### A search among crystals that contain germanium for a given elastic constant C13

The elastic constant C13 of 11 crystals that contain germanium is not yet known. One with 59.97 GPa, within 5.00 GPa, is wanted. They are calculated one at a time with rigid-ion Morse in LAMMPS 22 Jul 2025. The candidates and their mean nearest-neighbour distances from earlier calculations are listed in the table.

<table>
<tr><th>candidate</th><th>structure</th><th>mean nearest-neighbour distance (Å)</th></tr>
<tr><td>SiGeO4</td><td>P-42_1m</td><td>1.838</td></tr>
<tr><td>Mg2Ge3O8</td><td>P6_3mc</td><td>1.899</td></tr>
<tr><td>Zr3GeO8</td><td>R-3m</td><td>2.114</td></tr>
<tr><td>Mg3ZnGe2O8</td><td>P-3m1</td><td>1.819</td></tr>
<tr><td>Mg4SiGeSn2O12</td><td>R3</td><td>1.919</td></tr>
<tr><td>ZrMn2GeO6</td><td>R3</td><td>1.968</td></tr>
<tr><td>ZrGeO4</td><td>I4_1/amd</td><td>1.768</td></tr>
<tr><td>SiGeSn2O8</td><td>I-4</td><td>1.752</td></tr>
<tr><td>GeSn3O8</td><td>R-3</td><td>1.966</td></tr>
<tr><td>BaSr2Ge3O9</td><td>P4/mmm</td><td>2.078</td></tr>
<tr><td>GeO2</td><td>rutile</td><td>1.896</td></tr>
</table>

Earlier results on crystals that contain germanium give a trend. Where the mean nearest-neighbour distance is larger, the elastic constant C13 is mostly higher. The choice of candidate follows it.

Mg2Ge3O8 goes first and gives 96.34 GPa.

This is above the target. A candidate with a smaller mean nearest-neighbour distance is needed, and Mg3ZnGe2O8 (1.819 Å) is chosen. It gives 61.40 GPa.

This crystal is the one sought. No further candidates need checking.